Using r2SCAN in the unnamed code, the maximum zone-centre phonon frequency without LO shift of 14 crystals of the CsCl type is calculated one at a time until one comes to 109.59 cm⁻¹, within 6.00 cm⁻¹. Earlier calculations give the volume per atom for every candidate, as follows:

<table>
<tr><th>candidate</th><th>volume per atom (Å³)</th></tr>
<tr><td>ThSb</td><td>28.852</td></tr>
<tr><td>InRh</td><td>16.448</td></tr>
<tr><td>ThP</td><td>22.513</td></tr>
<tr><td>VRu</td><td>13.309</td></tr>
<tr><td>NbV</td><td>15.710</td></tr>
<tr><td>CoCu</td><td>11.145</td></tr>
<tr><td>MgCd</td><td>20.914</td></tr>
<tr><td>ThBi</td><td>30.561</td></tr>
<tr><td>ZrRu</td><td>17.320</td></tr>
<tr><td>ThAs</td><td>24.322</td></tr>
<tr><td>GdAg</td><td>24.307</td></tr>
<tr><td>CdAg</td><td>18.688</td></tr>
<tr><td>TaMo</td><td>16.623</td></tr>
<tr><td>LaCd</td><td>30.408</td></tr>
</table>

The choice was guided by earlier results for crystals of the CsCl type, where those with a larger volume per atom mostly had a lower maximum zone-centre phonon frequency without LO shift.

The first calculation, for MgCd, gave 186.30 cm⁻¹. The result lies above the target. The next candidate was ThSb, with a larger volume per atom of 28.852 Å³, and it gave 110.70 cm⁻¹. Since that is close enough to 109.59 cm⁻¹, this crystal is the one the search was meant to find, and the search ends after two runs.